The aim is to identify which of 12 crystals of four elements has a band gap of 1.01 eV, within 0.07 eV. The band gap is calculated for one candidate at a time with LDA in VASP. The crystal structures used here had previously been relaxed with PBE.

The mean atomic mass is known for all candidates, as shown in the table.

```
candidate    structure  mean atomic mass (u)
SnGeSiC           Pmm2                 57.86
ScAl2InN4         P3m1                 33.72
Mg2Zn3CdO6          C2                 37.76
NaMnAsO4          Pnma                 30.98
ZrHfTi2O8         Pmmm                 41.12
ZrAl2PbSe6       I-42m                 82.62
ZrZn2AuPd4        R-3m                105.58
Hf2SeSF4        P4/mmm                 68.00
CoNiRu2Si8        C2/m                 45.37
Si8Ge3Sn2C3       P3m1                 44.75
YGa9In2N12          P1                 46.42
Sc2Al3BN6           Cm                 22.14
```

In earlier results for crystals of four elements, the mean atomic mass and the band gap mostly move in opposite directions: a higher mean atomic mass goes with a smaller band gap. This trend is used in selecting the next candidate.

A first calculation for ScAl2InN4 gave a band gap of 1.61 eV. Since the value was above the target, CoNiRu2Si8 was tried next, with a higher mean atomic mass of 45.37 u. The result was 0.00 eV. A linear estimate from the last two points places the target near a mean atomic mass of 38.06 u. The closest remaining candidate is Mg2Zn3CdO6, at 37.76 u, which yielded 1.05 eV. The target is met by Mg2Zn3CdO6, at 1.05 eV. The search required three runs.